Which of 8 crystals of the WC type that contain silver has a lattice parameter c of 4.5898 Å, within 0.0100 Å? We calculate the lattice parameter c one candidate at a time with PBE in GPAW 26.7.0.

Below, each candidate comes with its known mean atomic mass.

\begin{tabular}{lr}
\hline
candidate & mean atomic mass (u) \\
\hline
AgAu & 152 \\
AgRu & 104 \\
CoAg & 83 \\
AlAg & 67 \\
NiAg & 83 \\
InAg & 111 \\
CdAg & 110 \\
AgIr & 150 \\
\hline
\end{tabular}

Earlier results for crystals of the WC type that contain silver suggest a rule of thumb. If the mean atomic mass is higher, the lattice parameter c is mostly larger as well, and this steers the search.

The first candidate is CdAg, and its lattice parameter c comes out as 4.7714 Å. This is too high, so we move to a crystal with a lower mean atomic mass: CoAg, with 83 u. It gives 4.5934 Å. The search therefore ends with this crystal as the one we are looking for.